# Selecting from films with (11-20) faces by electron affinity

Which of 11 films with (11-20) faces has an electron affinity of 4.8 eV within 0.1 eV? The electron affinity is calculated with r2SCAN in VASP, one candidate at a time. The calculations use structures previously relaxed with PBE.

Previously calculated band gaps of the candidates are given in the table below.

| candidate | crystal structure | film | band gap (eV) |
|---|---|---|---|
| SnPb4Se5(11-20) | R-3m | 8.7 Å | 1.17 |
| Ga2InSb2As(11-20) | P3m1 | 8.8 Å | 0.99 |
| GaAlSb2(11-20) | R3m | 8.8 Å | 0.94 |
| GaInSb2(11-20) | P3m1 | 9.1 Å | 1.13 |
| GaIn2SbP2(11-20) | P3m1 | 8.5 Å | 1.17 |
| SnPb2SeS2(11-20) | P3m1 | 4.3 Å | 1.67 |
| Be3Se2O(11-20) | – | 11 Å, O at the surface | 3.76 |
| B2SbP(11-20) | P3m1 | 3.5 Å | 0.99 |
| Li3LaSeC(11-20) | P3m1 | 10.1 Å | 1.23 |
| Cd3SeS2(11-20) | P3m1 | 8.5 Å | 1.95 |
| AlInP2(11-20) | R3m | 6.1 Å | 0.88 |

For films with (11-20) faces, earlier results indicate that the electron affinity is mostly smaller where the band gap is larger. This guides the choice.

We start with SnPb4Se5(11-20), whose electron affinity comes out as 3.6 eV. A smaller band gap should raise the result, so AlInP2(11-20) (0.88 eV) is calculated next, giving 4.8 eV. This is the crystal sought, and the search ends.